Selecting from crystals of space group Pm by minimum direct gap

One candidate at a time, the minimum direct gap of 15 crystals of space group Pm is calculated with LDA in Quantum ESPRESSO until one lies within 0.1 eV of 3.4 eV. Each candidate's formation energy, known from earlier calculations, appears in the following table.

```json
[
  {"candidate": "Hf5GeN8", "formation energy (eV/atom)": -1.55},
  {"candidate": "MgZn2CdO4", "formation energy (eV/atom)": -1.85},
  {"candidate": "BaZr2PbO6", "formation energy (eV/atom)": -3.22},
  {"candidate": "GaIn7As2P6", "formation energy (eV/atom)": -0.22},
  {"candidate": "AlInAsP", "formation energy (eV/atom)": -0.35},
  {"candidate": "Mg3Cd5O8", "formation energy (eV/atom)": -1.80},
  {"candidate": "GaIn5P6", "formation energy (eV/atom)": -0.23},
  {"candidate": "In7BAs2P6", "formation energy (eV/atom)": -0.11},
  {"candidate": "Ta2NbVO10", "formation energy (eV/atom)": -2.97},
  {"candidate": "ZrMoO5", "formation energy (eV/atom)": -2.81},
  {"candidate": "BaCaZr2O6", "formation energy (eV/atom)": -3.59},
  {"candidate": "Si2Ge3SnN8", "formation energy (eV/atom)": -0.58},
  {"candidate": "CaCdSn2O4", "formation energy (eV/atom)": -1.80},
  {"candidate": "TaVO5", "formation energy (eV/atom)": -2.81},
  {"candidate": "Ga2AsP", "formation energy (eV/atom)": -0.36}
]
```

Earlier results for crystals of space group Pm show that those with a higher formation energy mostly have a smaller minimum direct gap, and this guides the choice. First in line is AlInAsP, whose minimum direct gap is 0.9 eV. This is too low, so a crystal with a lower formation energy is next: BaCaZr2O6, with -3.59 eV/atom. It gives 3.4 eV. Thus the crystal being looked for is found after two runs.